Search for a target bulk modulus among crystals of three elements

To identify which of 11 crystals of three elements has a bulk modulus of 73.49 GPa within 6.00 GPa, we compute the bulk modulus of individual candidates sequentially with PET-OMat-S in UPET. The following table gives the mean nearest-neighbour distance of the candidates, taken from previous calculations.

```
candidate         structure  mean nearest-neighbour distance (Å)
FeCoNi2              P4/mmm                                2.470
AlFeCo2              P4/mmm                                2.466
Al3CuRu2             P4/mmm                                2.565
CuAg2Sn                P3m1                                2.773
Ru4Ge3C                  R3                                2.206
LiMgBi               P4/nmm                                2.917
Co3Au3Sn2             P-6m2                                2.742
RbSnBr3    cubic perovskite                                3.182
Pb5SeS4                C2/m                                3.004
TaSiC2                P-4m2                                1.966
Al3As2P                C222                                2.427
```

As earlier results for crystals of three elements show, candidates whose mean nearest-neighbour distance is larger usually have a bulk modulus that is lower. The search is steered by this trend.

1. For the first candidate, RbSnBr3, the calculation yields 19.39 GPa.
2. This result is too low, so a crystal with a smaller mean nearest-neighbour distance is chosen next: Pb5SeS4, with a mean nearest-neighbour distance of 3.004 Å. It gives 49.12 GPa.
3. The linear estimate based on the preceding two results gives a mean nearest-neighbour distance of roughly 2.858 Å. We therefore calculate LiMgBi (2.917 Å), the closest remaining candidate, and obtain 35.87 GPa.
4. The result for LiMgBi moved away from the target, contrary to the rule of thumb, indicating that the mean nearest-neighbour distance is not the only factor. The search continues. With the result too low, Co3Au3Sn2 is selected for its smaller mean nearest-neighbour distance (2.742 Å). Its calculated value is 110.37 GPa.
5. A linear estimate from the two most recent results suggests a mean nearest-neighbour distance of approximately 2.829 Å. The nearest remaining candidate is CuAg2Sn, with 2.773 Å, which yields 75.53 GPa.

Its result meets the target of 73.49 GPa, so this is the crystal that was looked for.